**A target refractive index among crystals of space group P4/mmm**

Among 8 crystals of space group P4/mmm, we search for one with a refractive index of 1.417 within 0.030, calculating each candidate separately with PBEsol in Quantum ESPRESSO 7.5. Earlier calculations give the following values of band gap for the candidates.

```
candidate   band gap (eV)
NaAgBr2             0.803
Mg2SO               3.124
Na2BrCl             4.449
NaAgCl2             1.153
K2AlF5              6.585
NaAgF2              0.261
Cs2SrV4O12          2.616
RbNaF2              4.755
```

Among crystals of space group P4/mmm, a larger band gap has mostly come with a lower refractive index in earlier results. The search used this to decide which candidate to try.

For the first candidate, Mg2SO, the result is 2.152.

The value lies above the target. The next candidate, K2AlF5, has a larger band gap of 6.585 eV and gives 1.367.

The result is below the target, so we choose a crystal with a smaller band gap, namely RbNaF2 (4.755 eV). It gives 1.428.

The result matches the target of 1.417 within the tolerance, so this crystal is the one sought.